We ask at which biaxial strain in the (001) plane the mean nearest-neighbour distance of ScInSi2O7 (C2) reaches 1.7247 Å, within 0.0006 Å. We answer this with SevenNet-l3i5 calculations in SevenNet. Calculations are available only at -2, -1, 0, +1 and +2 %.

The first run, at 0 %, gives 1.7282 Å. The result to date is too high. The next step follows from the fact that stretching a crystal usually moves its atoms apart. Setting -2 % gives 1.7220 Å. We draw a straight line through the last two results. It reaches the target at about -1.1 %. At -1 %, the nearest option, we obtain 1.7250 Å. The target, 1.7247 Å, is thus met within the tolerance. In total the search took three runs.